The task is to find a strain along [001] under uniaxial stress for CaB6 (Pm-3m). At that strain along [001] under uniaxial stress, the mean nearest-neighbour distance should be 1.8580 Å, within 0.0008 Å. Calculations with PBE in GPAW 26.7.0 answer this. The settings at which a calculation may be performed are restricted to -2.25, -1.5, -0.75 and 0 %.

The search begins at -2.25 %. There the value is 1.8529 Å. So far the result was too low. It is known that stretching a crystal usually moves its atoms apart. That pointed to -0.75 % as the next setting. The run gave 1.8636 Å.

The last two runs give a straight line. That line hits the target at roughly -1.54 %. So the next run is at -1.5 %. It yields 1.8583 Å. The value is close enough to the target. No further runs are needed.